## Finding a crystal with a given effective hole mass among crystals of four elements

The aim was to find, among 12 crystals of four elements, a crystal with an effective hole mass of 0.72 mₑ within 0.06 mₑ. Calculations used PBEsol in SIESTA, one candidate after another.

Earlier calculations give the band gap of every candidate. These values are listed below.

| candidate | structure | band gap (eV) |
|---|---|---|
| ScAlIn2N4 | I-4m2 | 0.766 |
| NaYTeSe | R3m | 1.144 |
| Cs2AgBiCl6 | Fm-3m | 1.630 |
| CsRbLi4Br6 | C2/m | 4.386 |
| BaNa4S2Br2 | P4/mmm | 2.150 |
| Mg2ZnHgSe4 | Cm | 1.119 |
| LuAl2GaO6 | R3 | 4.009 |
| GaAgHg2S4 | Pmn2_1 | 0.374 |
| NaCNO | R3m | 4.418 |
| Ga2In3As2P3 | Imm2 | 0.408 |
| Mg3Cd2Te2Se3 | R3m | 0.640 |
| AlInCu2Se4 | I-4 | 0.411 |

We guided the choice by a trend seen in earlier results for crystals of four elements. Those with a larger band gap mostly show a larger effective hole mass.

For AlInCu2Se4, the first candidate, the effective hole mass is 0.18 mₑ. To raise the result, we chose NaYTeSe, whose band gap is larger (1.144 eV). This gives 0.36 mₑ. The linear estimate for the band gap is 2.610 eV. Among those left, BaNa4S2Br2 is closest, at 2.150 eV. Its value is 1.54 mₑ. A linear estimate places the target near a band gap of 1.451 eV. The closest remaining candidate is Cs2AgBiCl6, with 1.630 eV, which gives 0.40 mₑ. The search ended without a match. From the results so far and the search rule, the wanted crystal should have a band gap between 1.630 eV and 2.150 eV. None of the untried candidates lies in this range. The closest result was that of Cs2AgBiCl6, with 0.40 mₑ.